Using PBEsol in Quantum ESPRESSO 7.5, I look for the share of Rb replaced by Cs at which RbAsO2 (Pbcm) reaches a mean nearest-neighbour distance of 2.046 Å, within 0.002 Å. Runs are available at 0, 25, 50, 75 and 100 % and at no other settings.

Starting at 50 %, I get 2.056 Å. The value is above the target. To find the direction, I run a second point at 100 %, which gives 2.069 Å.

Fitting a straight line to the last two runs, I expect the target near 12 %. The run at 0 %, the nearest option, gives 2.029 Å. The results at 0 % and 50 % bracket the target. I try 25 % in between and get 2.045 Å. This result lies within the tolerance of the target, and I stop after four runs.